Let's find the thickness of a film with (0001) faces at which the mean nearest-neighbour distance of ScInO3 (R-3) hits 2.0562 Å, within 0.0010 Å. We use the unnamed code with r2SCAN+rVV10 for each run. The list of possible settings is short: 4.7, 9.5, 14.2 and 18.9 Å. Nothing outside that list can be run.

Starting at 4.7 Å, we get 2.0080 Å. Since the first run sat at one end of the range and its value was already too low, there is only one direction left to go. So we move to 14.2 Å, which gives 2.0596 Å. Now the target is bracketed by 4.7 Å and 14.2 Å. The next run is at 9.5 Å, in between, and it gives 2.0562 Å. This result is close enough to the target of 2.0562 Å, which ends the search.